Which of 10 crystals that contain boron has a minimum direct gap of 0.500 eV, to within 0.100 eV? We calculate the minimum direct gap one candidate at a time with PBE+D3 in CP2K. From earlier calculations, the candidates have the following formation energies.

```
candidate       structure  formation energy (eV/atom)
Ba3Mg2CdB3O9F3         R3                      -2.797
Ga2BP3               P3m1                      -0.258
AlB5As6             P-62m                       0.457
Cd4B3SbO10             Cm                      -1.689
AlBPN                P3m1                      -0.834
AlGaBP3              P3m1                      -0.297
Al5B2As5P2            R3m                      -0.255
AlBP2                P3m1                      -0.293
AlBN2                P3m1                      -1.067
BP               wurtzite                      -0.493
```

For crystals that contain boron, earlier results suggest that as the formation energy rises, the minimum direct gap tends to fall. That helps in choosing which candidate to try.

We start with BP, which gives 2.795 eV.

Since the value is too high, we move to AlB5As6, which has a higher formation energy (0.457 eV/atom). The result is 0.531 eV.

This crystal meets the target of 0.500 eV, so the search stops after two runs.